## Which of the crystals of space group C2/m has the wanted effective hole mass

Goal: among 14 crystals of space group C2/m, find one whose effective hole mass is 1.790 mₑ within 0.050 mₑ. Calculations use PBEsol in the unnamed plane-wave code, one crystal at a time. We already have the band gap of every candidate from earlier calculations. The table shows them.

```
candidate   band gap (eV)
Cs2CuAgO2             1.2
Ru3OsP8               0.6
Y6AlGaN8              0.4
Ca5SeS4               2.0
Sc4AlInN6             0.9
Li3AlGa2O6            4.5
Ca2TaN3               0.8
Y2Sc2InN5             0.7
SiGeSn2O8             1.6
YIn4N5                0.4
LaY2Cu3O6             2.5
Ca6Ge2SO              0.6
Y2Si2S7               1.3
Tl2CuAuO2             0.7
```

Among crystals of space group C2/m, band gap and effective hole mass mostly rise together: a larger band gap tends to mean a larger effective hole mass. This guides our choice. We calculate YIn4N5 first and get 0.481 mₑ. Below target. LaY2Cu3O6 has a larger band gap, 2.5 eV, and gives 1.795 mₑ. This is the crystal we wanted. We stop here.